Locating the biaxial strain in the (11-20) plane at which GaP (wurtzite) attains a given band gap

We seek the biaxial strain in the (11-20) plane at which the band gap of GaP (wurtzite) equals 1.99 eV to within 0.03 eV. The calculations use HSE06@PBE as implemented in GPAW 26.7.0. Prior to these calculations, the structures were relaxed with PBEsol. Runs are limited to 0, +1.5, +3 and +4.5 %, and no intermediate settings are available.

Starting at +4.5 %, we obtain 1.65 eV. A value that is too low at the outermost setting leaves only one direction for the search. The next run therefore used +3 %, and the value obtained was 1.81 eV. The last two results define a straight line that meets the target at about +1.3 %. At +1.5 %, the nearest setting available, the value is 2.01 eV. The deviation from the target is now within the tolerance. In all, three runs were made.

The following table collects all of these runs in the sequence in which they were performed.

| strain (%) | band gap (eV) |
|---|---|
| 4.5 | 1.65 |
| 3 | 1.81 |
| 1.5 | 2.01 |